Tuning the density of Ba2TiSnO6 (P4/mmm) by pressure

The question is at what pressure the density of Ba2TiSnO6 (P4/mmm) reaches 6.614 g/cm³, to within 0.020 g/cm³. It is answered by calculations with PBE in the unnamed code. Worth bearing in mind that runs are limited to 0, 3, 6, 9 and 12 GPa.

A first calculation at 12 GPa comes out at 6.938 g/cm³. 6 GPa was chosen next because pressure raises the density and the last value was too high. It comes out at 6.721 g/cm³. Drawing a straight line through the last two points puts the target near 3.0 GPa. We run the nearest available setting, 3 GPa, and get 6.602 g/cm³. Inside the tolerance, so no further runs are needed. Three runs in all.

The runs above are tabulated here in the sequence they were done.

| pressure (GPa) | density (g/cm³) |
|---|---|
| 12 | 6.938 |
| 6 | 6.721 |
| 3 | 6.602 |